Pressure as a means of setting the volume per atom of TaNbTl2S5O (Pmmm)

The aim is to determine the pressure for which TaNbTl2S5O (Pmmm) attains a volume per atom of 20.33 Å³, within a tolerance of 0.03 Å³. The calculations are carried out in UPET with PET-OMAD-S. Calculations are available only at the following settings: 0, 1, 2 and 3 GPa.

The initial setting is 0 GPa, and the corresponding result is 20.74 Å³. So far the result is too high. It is known that pressure lowers the volume per atom. The search therefore moves to 1 GPa, which yields 20.52 Å³. From the last two runs, a linear estimate puts the target at about 1.9 GPa. Of the settings available, 2 GPa lies closest, and there the result is 20.32 Å³. The result is within the tolerance, so no further run is needed. In total, three runs were made.